**Determination of the biaxial strain in the (0001) plane that gives Zn2CdO3 (P3m1) the required density**

At which biaxial strain in the (0001) plane does Zn2CdO3 (P3m1) attain a density of 5.767 g/cm³, within a tolerance of 0.010 g/cm³? Calculations with MACE-MPA-0 in MACE are used to answer this. Calculations are available only at the following settings: -2, -1, 0, +1 and +2 %.

A first calculation is carried out at 0 %. It gives 5.827 g/cm³. With the value too high, the relation that stretching a crystal usually lowers its density determines the side on which to continue. The run at +1 % returns 5.766 g/cm³. The result matches the target within the tolerance, and the workflow stops after two runs.